Using WC in FLEUR, calculate the maximum atomic spin moment of 12 crystals that contain palladium one by one until one comes to 3.78 μB within 0.10 μB. These calculations use geometries relaxed earlier with PBEsol.

Previously calculated density of states near the Fermi level per candidate:

```
candidate,DOS within 0.2 eV of the Fermi level (states/eV per atom)
Fe2Pd (I4/mmm),0.81
Co5Pd3 (C2/m),1.01
Ni2Pd (CdI2 type),1.64
Fe2Ni4PdPt (Pmmm),0.80
Fe2CoPd3 (Amm2),0.98
Ni2Pd (P6_3/mmc),1.98
MnPd3 (Cu3Au type),0.98
Co4PdPt2Ru (P2/m),1.30
Fe3Co2Pd (P-3m1),1.07
MnFePdPt (Pmm2),0.87
MnPd2Ge (Heusler),0.50
PdRuSi (P-62m),0.90
```

Guide for the search: among crystals that contain palladium, the density of states near the Fermi level and the maximum atomic spin moment have mostly moved in opposite directions in earlier results, a higher density of states near the Fermi level going with a smaller maximum atomic spin moment.

Started with Fe2Pd. Its maximum atomic spin moment comes out at 2.70 μB. Since the last result is too low, tried MnPd2Ge (a lower density of states near the Fermi level, 0.50 states/eV per atom) and got 3.79 μB. Match found: this is the crystal that was looked for. Search closed.